At what share of Mo replaced by Ag does MoP2 (Cmc2_1) reach a lattice parameter b of 11.4456 Å, to within 0.0100 Å? Calculations with r2SCAN in the unnamed code can settle this. You can't pick an arbitrary value here. Runs are possible only at 0, 8.33, 12.5 and 25 %.

Starting at 8.33 %, the run gives 11.2838 Å. This falls short of the target. To find out which way to move, the next run is at 12.5 %, and it comes out at 11.3081 Å. Right direction, not far enough yet. The run at 25 % gives 11.4405 Å. That is within the tolerance, so the search stops here.